### Tuning the transverse strain of CaCo2O4 (Pnma) by strain along [100] under uniaxial stress

At which strain along [100] under uniaxial stress does CaCo2O4 (Pnma) have a transverse strain of -0.22 %? Tolerance 0.02 %. Runs use r2SCAN in VASP. The available settings are -1, -0.5, +0.5 and +1 %. Nothing in between can be run.

At -1 % the value is 0.23 %. So far the value is too high. We know that a crystal that is stretched in one direction usually shrinks across it. That points to +0.5 %, which gives -0.11 %. A line through the last two points hits the target near +0.99 %. Closest option is +1 %. Got -0.22 %. Close enough to -0.22 %. Search done after three runs.

Here are the runs in the order they were done.

```
strain (%),transverse strain (%)
-1,0.23
0.5,-0.11
1,-0.22
```